# Screening the Debye temperature of crystals of space group P4/mmm

To find a crystal with a Debye temperature of 508.33 K within 10.00 K among 12 crystals of space group P4/mmm, candidates are calculated one after another with MACE-MPA-0 in MACE. Earlier calculations give the volume per atom of each candidate, listed in the table below.

```
candidate    volume per atom (Å³)
Ti2AlCu                    15.127
V13Ni3                     12.907
Nb3SnPb2O9                 13.944
NbAl5Ni4                   12.890
BaSrCuTeO2                 21.105
LaPb2Bi                    31.099
Ba4CaSn5O15                14.403
Ba3Zr2SnO9                 15.192
BaHfSO2                    18.304
Cs2AgSbI6                  45.823
TiTaSiC                    13.620
BaSn2PbO6                  14.329
```

For crystals of space group P4/mmm, earlier results link a larger volume per atom with a lower Debye temperature in most cases, which indicates where to look next.

The first candidate is LaPb2Bi, with a Debye temperature of 126.18 K. A value that is too low calls for a smaller volume per atom, so NbAl5Ni4, whose volume per atom is 12.890 Å³, is calculated next, giving 511.15 K. The search therefore ends here, with this crystal as the one sought.